## AlGaO3 (C2/m): biaxial strain in the (001) plane required for a target density

At which biaxial strain in the (001) plane does the density of AlGaO3 (C2/m) come to 4.96 g/cm³, within 0.01 g/cm³? This is determined with PBEsol in VASP 6.6.1. Computations were restricted to -3, -2, -1 and 0 %.

The calculation at -1 % comes first and gives 4.83 g/cm³. Because stretching a crystal usually lowers its density, a value that is too low calls for -3 %. This gives 4.95 g/cm³. This lies within tolerance, so the search stops after two runs.